**Setting the mean nearest-neighbour distance of TiNiSi (half-Heusler) by varying the biaxial strain in the (110) plane**

Using VASP 6.6.1 with PBE, runs at several settings were made to find the biaxial strain in the (110) plane at which the mean nearest-neighbour distance of TiNiSi (half-Heusler) is 2.39 Å, within 0.01 Å. Only the settings -3.6, -2.4, -1.2 and 0 % were available for the runs.

A first run was made at 0 % and gave 2.41 Å.

It is known that stretching a crystal usually moves its atoms apart. As the current value was too high, this pointed towards -1.2 %, and that run returned 2.39 Å. As this falls within the allowed deviation from 2.39 Å, the search stopped here, having taken two runs in total.